We seek the biaxial strain in the (100) plane at which Co3Ag3Sn2 (Pmm2) has a strain normal to the plane of -1.97 %. A deviation of 0.20 % is accepted. The strain normal to the plane is calculated with PBE, using VASP. The choice of setting is limited. A run can be made at -2, -1, +1 and +2 % only.

A first calculation at -2 % yields 1.96 %. The current value is too high. We recall that a crystal that is stretched in a plane usually gets thinner across it. This points to +1 % as the next setting, and the calculation gives -0.98 %. Drawing a straight line through the last two points, we expect the target near +2.0 %. The run at +2 %, the nearest setting, gives -1.99 %. The run at +2 % gives -1.99 %, which meets the target of -1.97 %. This required three runs.